For MoSi7C8 (R3m), I searched for the pressure that gives a volume per atom of 10.341 Å³ within 0.010 Å³, using PET-OMAD-S in UPET. Only 0, 2, 4 and 6 GPa can be run, and nothing in between.

Starting at 0 GPa gives 10.623 Å³. The value so far is too high. Since pressure lowers the volume per atom, the next setting to try is 2 GPa, which gives 10.525 Å³. A straight line through the last two runs hits the target at about 5.8 GPa. The nearest available setting is 6 GPa, which gives 10.343 Å³. That is close enough to 10.341 Å³ to be within the tolerance, so no further runs are needed.